I sought the biaxial strain in its plane at which the film height of ZrTaSe4 (single layer) comes to 3.234 Å with a tolerance of 0.005 Å, running PBE calculations in VASP at several settings. The available data are limited to the settings 0, +0.8, +1.6 and +3.2 %.

A first calculation at 0 % yields 3.282 Å.

I began at one end of the range of settings, and the result there was too high. All remaining candidates lie on the opposite side, so the second run uses +1.6 %. It gives 3.234 Å.

This meets the target of 3.234 Å within the tolerance, which concludes the search.